Searching sheets that contain iodine for a given ionisation energy

The candidates are 11 sheets that contain iodine. The goal is an ionisation energy of 6.56 eV, within 0.09 eV. Each candidate is calculated separately with PBE+D3(BJ) in VASP. The table below gives the known band gap of each candidate. The values are taken from earlier calculations.

```
candidate                   form  band gap (eV)
LaIO                    2 layers           3.28
Ga2Te2ICl               2 layers           1.62
MgI2       turned 180°, I over I           3.51
SrPbI2Br2               2 layers           2.83
Sb2S2IBr                2 layers           1.66
MgHgI4              single layer           1.94
BiI3                    4 layers           2.39
AlCuI4                  3 layers           0.49
IO3                     2 layers           1.84
Sb2SeSI2            single layer           1.70
LiIO4                   5 layers           1.75
```

For sheets that contain iodine, earlier results show a trend. Where the band gap is larger, the ionisation energy is mostly higher. The choice of candidates follows this trend.

Candidate one is Sb2S2IBr. It yields 5.63 eV. The result lies below the target. The search moves to a larger band gap. The next candidate is SrPbI2Br2, with 2.83 eV. It yields 6.61 eV. This crystal is the one that was looked for. The search ends here.